### Target Young's modulus for TiN (rock salt): search over share of Ti replaced by V

At which share of Ti replaced by V does the Young's modulus of TiN (rock salt) come to 303 GPa, within 10 GPa? Calculations with SevenNet-l3i5 in SevenNet 0.13.0 are used to answer this. Calculations are available only at the following settings: 0, 25, 50, 75 and 100 %.

At 0 %, the first run yields 362 GPa. The first run used the extreme setting at one end of the available range, and its value was already too high. Only settings on one side of it could therefore bring the value down, and the next run used 25 %, which gave 302 GPa.

This lies within the tolerance of the target value, and the search ends here. Interpolation between the runs gives about 24.6 % as the setting for exactly 303 GPa.